### Solving for thickness of a film with (11-20) faces at a prescribed mean nearest-neighbour distance of ScZnInO4 (R3m)

Target: a mean nearest-neighbour distance of 2.011 Å within 0.001 Å for ScZnInO4 (R3m). Variable: thickness of a film with (11-20) faces. Calculations: PBE, VASP. The admissible settings are 3.4, 5.2, 6.9 and 8.6 Å, and no others.

First result, at 6.9 Å, is 1.998 Å. Below the target, with no direction known from a single run. Run 2, at 5.2 Å: 1.984 Å. Going the other way, to 8.6 Å: 2.011 Å. This is within the tolerance, and the search ends.

Each run described above appears below, listed in the order it was made.

| thickness (Å) | mean nearest-neighbour distance (Å) |
|---|---|
| 6.9 | 1.998 |
| 5.2 | 1.984 |
| 8.6 | 2.011 |